Selecting among films with (001) faces that contain phosphorus by work function

This memo describes a search among 9 films with (001) faces that contain phosphorus for a crystal whose work function is 4.009 eV, within 0.040 eV. Each candidate is calculated in turn with PBEsol in VASP 6.6.1. For each candidate, the mean nearest-neighbour distance has been calculated before. These values are collected in the table below.

| candidate | crystal structure | film | mean nearest-neighbour distance (Å) |
|---|---|---|---|
| GaP(001) | rock salt | 10.2 Å | 2.4728 |
| Co2P(001) | Pnma | 9.8 Å | 2.1696 |
| GdY2P3(001) | – | 8 Å, Y at the surface | 2.7778 |
| GdP(001) | – | 8 Å, Gd at the surface | 2.7914 |
| La2GdP3(001) | – | 8 Å, La at the surface | 2.8275 |
| Zn3Sn3Sb4P2(001) | – | 14 Å, P at the surface | 2.7419 |
| Pd3As4P2(001) | – | 9 Å, P at the surface | 2.3295 |
| GaAlP2(001) | Pmmn | 21.6 Å | 2.4911 |
| GdZr2P3(001) | – | 8 Å, Zr at the surface | 2.6427 |

Since earlier results for films with (001) faces that contain phosphorus mostly pair a larger mean nearest-neighbour distance with a smaller work function, the mean nearest-neighbour distance of each candidate serves as a guide to its work function.

The search begins with Pd3As4P2(001). Its work function is 4.826 eV.

That is too high. A candidate with a larger mean nearest-neighbour distance is needed, so GdZr2P3(001) (2.6427 Å) comes next and gives 3.983 eV.

That value is close enough to 4.009 eV, so this crystal is the one sought, found after two runs.